We search for the pressure that brings the mean nearest-neighbour distance of AlGa7N8 (Cm) to 1.9416 Å ± 0.0010 Å. All runs use CHGNet 0.3.0 in the chgnet package. Calculations can be done at 0, 2, 4, 6 and 8 GPa only.

First run: 0 GPa, giving 1.9480 Å.
The value so far is too high. Since pressure usually brings the atoms closer together, the next setting is 4 GPa. It gives 1.9344 Å.
A straight line through the last two runs reaches the target at about 1.9 GPa. The nearest available setting is 2 GPa. It gives 1.9415 Å.
That is close enough to 1.9416 Å. No further runs are needed.